Among 8 crystals of two elements, a crystal with a cohesive energy of 4.82 eV/atom ± 0.06 eV/atom is sought. Candidates are calculated one after another using the unnamed code at the AFQMC level. The mean nearest-neighbour distance of each candidate is known from earlier calculations and is listed below.

```
candidate,mean nearest-neighbour distance (Å)
ZnSe (zinc blende),2.451
CdSe (zinc blende),2.633
CdTe (zinc blende),2.815
ZnTe (zinc blende),2.637
MgS (rock salt),2.593
CdF2 (fluorite),2.328
ZnS (zinc blende),2.340
SnC (zinc blende),2.177
```

In earlier results for crystals of two elements, the mean nearest-neighbour distance and the cohesive energy mostly move in opposite directions: a larger mean nearest-neighbour distance goes with a lower cohesive energy. This trend is used in selecting the next candidate. CdF2 was calculated first and yielded 3.43 eV/atom. As the last result is too low, SnC, with a smaller mean nearest-neighbour distance (2.177 Å), was calculated next and gave 4.81 eV/atom. The target of 4.82 eV/atom is thereby met within the tolerance, and this crystal is identified as the one sought.